r2SCAN calculations in VASP locate the biaxial strain in the (001) plane that gives KSrZrNbO6 (P4/nmm) a mean nearest-neighbour distance of 2.181 Å, within 0.001 Å. We can run calculations only at 0, +0.75, +1.5 and +2.25 %.

The search begins at 0 %, which gives 2.174 Å.

The current result is too low, and stretching a crystal usually moves its atoms apart. The search therefore tries +0.75 % next and obtains 2.181 Å.

This is close enough to 2.181 Å to meet the tolerance, so no further runs follow.